**Setting the strain along [1-100] under uniaxial stress to obtain a given mean nearest-neighbour distance for SiGe (P3m1)**

Using Tersoff in LAMMPS 22 Jul 2025, we determine the strain along [1-100] under uniaxial stress at which SiGe (P3m1) attains a mean nearest-neighbour distance of 2.3921 Å, to within 0.0003 Å. We compute this quantity only at -1, -0.5, 0, +0.5 and +1 %.

The first run, at 0 %, gives 2.3913 Å. So far the value is too low. The known trend that stretching a crystal usually moves its atoms apart points toward +1 %, and the run there produces 2.3930 Å. From a linear estimate, the target lies at about +0.47 %. The nearest setting we can use is +0.5 %, and it yields 2.3922 Å. The result meets the tolerance, and no further runs are needed.